## Finding the pressure that gives Al2GaN3 (P4/nmm) a target isotopically pure lattice thermal conductivity at 300 K

This page tracks a search for the pressure that brings the isotopically pure lattice thermal conductivity at 300 K of Al2GaN3 (P4/nmm) to 44.5 W/(m K) within 1.0 W/(m K), with each run done in VASP 6.6.1 at the r2SCAN level. The calculations can only be carried out at 0, 5, 10 and 20 GPa, so the answer has to come from among these settings.

The search begins at 0 GPa, where the value is 22.2 W/(m K).

Since the extreme setting we began with gave a value that was too low, the search could only proceed in one direction. Running 5 GPa next gave 27.0 W/(m K).

Fitting a straight line through the two most recent results gives about 23.2 GPa, and the nearest setting, 20 GPa, yields 44.5 W/(m K).

With 44.5 W/(m K) at 20 GPa, the target of 44.5 W/(m K) is met, and the search ends after three runs.

The table below lists every run described above, in the order they were carried out.

```
pressure (GPa)	lattice thermal conductivity at 300 K, single isotopes (W/(m K))
0	22.2
5	27.0
20	44.5
```